At which share of Mg replaced by Zn does the lattice parameter a of MgO (rock salt) reach 4.301 Å, within 0.003 Å? PW91 calculations in GPAW 26.7.0 answer this. The answer is limited to the computed settings, which are 0, 25, 50, 75 and 100 %.

The search begins at 100 % with a result of 4.318 Å.

Because the first run, at the end of the range, gave too high a value, all remaining candidates lie on one side. The next is 50 %, with a result of 4.286 Å.

A straight line through the last two runs reaches the target at about 73 %. The nearest available setting, 75 %, gives 4.303 Å.

This is within the tolerance of the target, and the search ends after three runs.